Setting the volume per atom of In3Os (P4_2/mnm) by variation of share of Os replaced by Fe

Task: find the share of Os replaced by Fe at which In3Os (P4_2/mnm) has a volume per atom of 21.3 Å³ (tolerance 0.1 Å³). Calculations are run with PBEsol in VASP. Runs are possible only at the following settings: 0, 25, 50 and 100 %.

Run 1, at 0 %: 22.3 Å³. The first run was made at an end of the available range and gave a value that was too high, so only settings on one side remain. 25 % was run next and gave 21.9 Å³. A straight line through the last two runs reaches the target at about 62 %. The nearest available setting, 50 %, gives 21.4 Å³. The value is within the tolerance, and the search was stopped here, after three runs.

The runs described above are tabulated below in order of execution.

| share replaced (%) | volume per atom (Å³) |
|---|---|
| 0 | 22.3 |
| 25 | 21.9 |
| 50 | 21.4 |